## The Debye temperature of crystals that contain tantalum: locating a target value

The task is to find, among 15 crystals that contain tantalum, a crystal whose Debye temperature is 438 K. A deviation of 10 K is allowed. The calculations use r2SCAN in VASP, one crystal after another.

From earlier calculations, each candidate has a known volume per atom. The table gives them.

```
candidate	structure	volume per atom (Å³)
BaTaO3	cubic perovskite	13.742
TaMo3C4	Pm-3m	10.571
ZrTaSi2	P4/mmm	18.127
ScTaFe2	Heusler	14.233
TaPbNO2	P4/mmm	13.368
TaO	Pm-3m	12.473
KTaO3	Cmmm	13.422
TaPt	P4/mmm	16.169
Zr3TaC4	Pm-3m	12.506
MgTa2O6	C2/m	12.373
HfTaIr6	Fm-3m	15.082
TaS	I4_1md	15.365
Ta3Sb	Pm-3n	18.351
Ta2Co	I4/mcm	15.325
TaN	WC type	10.816
```

What do earlier results tell us? For crystals that contain tantalum, the Debye temperature is mostly lower when the volume per atom is larger. We pick candidates with this in mind.

The first candidate is Ta2Co. Its Debye temperature comes out as 310 K. The value is below the target. The next candidate should have a smaller volume per atom. We take Zr3TaC4, whose volume per atom is 12.506 Å³. The result is 680 K. The last two results define a straight line. On it, the target falls at a volume per atom of about 14.350 Å³. ScTaFe2 comes closest, with 14.233 Å³, and gives 444 K. The search ends here, since this crystal is the one we looked for.